We look for the strain along [001] under uniaxial stress at which Sr2TiCoO6 (P4/mmm) has a density of states near the Fermi level of 0.46 states/eV per atom. A difference of 0.01 states/eV per atom is allowed. The runs use LDA in SIESTA. Before these calculations, all structures had been relaxed with PBEsol. We can only run the calculation at 0, +1.5, +3 and +4.5 %. No other settings are available.

The first run, at 0 %, gives 0.43 states/eV per atom. The first run already sat at an end of the range and came out too low. So the search can only move in one direction. We try +3 % next. It gives 0.49 states/eV per atom. A linear estimate puts the target at about +1.5 %. We choose the nearest setting, +1.5 %. The run gives 0.46 states/eV per atom. It is within the tolerance. So three runs were enough to reach the target.